Here we search for a maximum zone-centre phonon frequency without LO shift of 422 cm⁻¹, within 20 cm⁻¹, among 16 crystals of space group R3m. Candidates are calculated one at a time with MACE-MPA-0 in MACE. From earlier calculations we already know the bulk modulus of every candidate. Here they are:

```
candidate   bulk modulus (GPa)
YAsO3                    70.99
Al2In3As4P               62.57
Zn5TeSeS3                56.96
Y2ScAlN4                184.85
LiFe6SiGe3              119.07
In5SbAs4                 48.18
Al2Ga3As4N               72.62
HfAlWC                  184.16
Al7Sb3P4                 73.38
Sc3In2N5                121.54
La2AgIrSb2               65.71
Li4ZnIn2Co               46.32
Ga7As3PN3                75.41
Fe2Co2Pt                184.11
HfTaAl4C5               219.16
ZrHfAl4C5               193.78
```

We pick candidates with one trend in mind. In earlier results for crystals of space group R3m, a higher bulk modulus mostly came with a higher maximum zone-centre phonon frequency without LO shift.

First we calculate LiFe6SiGe3 and obtain 462 cm⁻¹. The result is above the target. We therefore pick a crystal with a lower bulk modulus, Al7Sb3P4 (73.38 GPa), and get 425 cm⁻¹. This lies within the tolerance of the target, so we have found our crystal.